# Determination of the biaxial strain in the (0001) plane that yields a target density in NaCoO2 (R-3m)

This section determines the biaxial strain in the (0001) plane at which the density of NaCoO2 (R-3m) equals 5.13 g/cm³ to within 0.01 g/cm³, using r2SCAN calculations in VASP. Calculations can be carried out only at -0.5, 0, +0.5 and +1 %.

A first calculation at 0 % gives 5.10 g/cm³. The current value is too low. It is known that stretching a crystal usually lowers its density. The search therefore moves to −0.5 %, which yields 5.13 g/cm³. This value meets the target of 5.13 g/cm³ within the tolerance, and no further run is needed.